### Strain along [1-100] under uniaxial stress as a means of fixing the transverse strain of Pd3P2S8 (P-3m1)

The question is at which strain along [1-100] under uniaxial stress the transverse strain of Pd3P2S8 (P-3m1) comes to -0.3 % to within 0.1 %. It is answered by calculations with PBE+D3(BJ) in GPAW 26.7.0. No setting other than -3, -1.5, +1.5 and +3 % can be used in the runs.

Starting at -1.5 %, the calculation yields 0.4 %.

The current result is too high. It is known that a crystal that is stretched in one direction usually shrinks across it, so the search moves to +1.5 %, where the value is -0.4 %.

That lies within the tolerance, and no further runs are needed.